Using LDA in GPAW, I calculate the elastic constant C12 of one candidate at a time until one of 15 crystals that contain calcium reaches 19.56 GPa, within 4.00 GPa.

The following table lists the formation energy for every candidate, as known from earlier calculations.

| candidate | structure | formation energy (eV/atom) |
|---|---|---|
| BaCa2Sb2 | P-3m1 | -1.091 |
| CaHg2Sb2 | P-3m1 | -0.368 |
| Ca2NbAlO6 | Fm-3m | -3.359 |
| CaLiAs | P-6m2 | -0.963 |
| Ca2ZrPbO6 | P4/mmm | -2.651 |
| Na2Ca3Te4 | P-43m | -1.174 |
| SrCaO2 | R-3m | -3.168 |
| CaZrAl2Pb2 | I4mm | -0.279 |
| NaCaP | P-62m | -0.861 |
| CaLi2 | cubic Laves | -0.014 |
| CaO | rock salt | -3.324 |
| CaZnSbF | P4/nmm | -1.824 |
| CaMoS4 | I4_1/a | -0.988 |
| CaAgTeF | P4/nmm | -1.979 |
| CaLiBi | half-Heusler | -0.770 |

Within crystals that contain calcium, the earlier data show that a higher formation energy usually means a lower elastic constant C12. This guides which crystal I look at next.

I begin the search with NaCaP and obtain an elastic constant C12 of 26.76 GPa.

To bring the value down, I go to a crystal with a higher formation energy: CaLiBi (-0.770 eV/atom). It gives 20.54 GPa.

This candidate is the one I wanted, found after two runs.